### Adjustment of biaxial strain in the (001) plane to set the volume per atom of CoAuSe4 (P2_1/c)

The biaxial strain in the (001) plane at which CoAuSe4 (P2_1/c) has a volume per atom of 19.796 Å³ (tolerance 0.050 Å³) is determined from a series of PET-MAD-S 1.6 calculations with UPET. Calculations are available only at -2, -1, 0, +1 and +2 %.

The search begins at 0 % with a result of 19.530 Å³. The result is too low. The next setting, +1 %, was taken on the side indicated by the fact that stretching a crystal usually gives it more volume. It gave 19.790 Å³. This is within the tolerance of the target, and the search ends.